Finding the share of Si replaced by Ge that gives PdPt2IrSi4 (Pm) the right lattice parameter c

Calculations with r2SCAN in VASP 6.6.1 are used to track down the share of Si replaced by Ge at which the lattice parameter c of PdPt2IrSi4 (Pm) comes to 6.0093 Å, allowing a margin of 0.0030 Å. Because runs can only be performed at 0, 6.25, 12.5 and 25 %, the question comes down to choosing among these settings.

Starting at 6.25 %, the calculation returns 6.0287 Å. The result lies above the target. To find out which way to go, a second run is made at 12.5 %, and it gives 6.0414 Å. The step took the value further from the target. Trying the other side, at 0 %, gives 6.0091 Å. The run at 0 % gives 6.0091 Å, close enough to 6.0093 Å. The search is complete. To reach exactly 6.0093 Å, interpolation between the runs points to about 0.06 %.